In this exercise, the share of Cl replaced by I is varied until the mean nearest-neighbour distance of KCl (rock salt) lies within 0.020 Å of 3.374 Å. The mean nearest-neighbour distance is calculated with PBEsol in Quantum ESPRESSO. Keep in mind that calculations are possible at 0, 25, 50, 75 and 100 % only.

We start at 100 % and obtain 3.492 Å. Since the starting setting was an extreme one and its result came out too high, the search can only move in one direction. Trying 75 % gives 3.421 Å.

Drawing a straight line through the last two results gives an estimate of about 58 %. We run at 50 %, the nearest available setting, and get 3.339 Å. In the end, neither 50 % nor 75 % gives a result within the tolerance, although 3.374 Å lies between their results and the two settings are neighbours. The closer one is 50 %, at 3.339 Å. A straight line through both results hits the target near 61 %.